Choice of biaxial strain in the (001) plane for a target in-plane stress in ZrTi3O8 (C2/m)

For ZrTi3O8 (C2/m), the in-plane stress is to be brought to 6.401 GPa, within 0.600 GPa, by choice of biaxial strain in the (001) plane. Each run is a calculation with PET-MAD-S 1.6 in UPET 0.3.1. Only the following settings are available for calculation: -2, -1, +1 and +2 %.

The first run, at -1 %, gives -3.151 GPa.

With the value too low, the next setting is chosen on the side indicated by physics: more stretching needs more tensile stress. This gives +2 %, with the result 6.290 GPa.

The deviation from the target 6.401 GPa is within the tolerance. The search ends here.